# Tuning the minimum direct gap of Mg3ZnO4 (Cmmm) through the strain along [100] under uniaxial stress

My goal was a minimum direct gap of 3.14 eV for Mg3ZnO4 (Cmmm), within 0.01 eV, by adjusting the strain along [100] under uniaxial stress. I did the calculations in VASP at the PBE level. Runs are possible only at 0, +0.5, +1 and +1.5 %.

I began with 0 %, which gave 3.20 eV. The value from my first run was too high, and that run had used the last setting available in that direction. That left one side only, so I tried +1 % and got 3.14 eV. Close enough to the target, so I stopped here.